**Data on KInP2S7 (C2): pressure and the resulting density**

This section records a search for the pressure that brings the density of KInP2S7 (C2) to 2.58 g/cm³, with a tolerance of 0.01 g/cm³. All runs use r2SCAN in the unnamed code. Calculations are available only at the following settings: 0, 0.5, 1 and 2 GPa.

The first run, at 0.5 GPa, gives 2.66 g/cm³. Because pressure raises the density, a value that is too high points the search towards 0 GPa, where the result is 2.58 g/cm³. As this falls within the tolerance, the search is complete.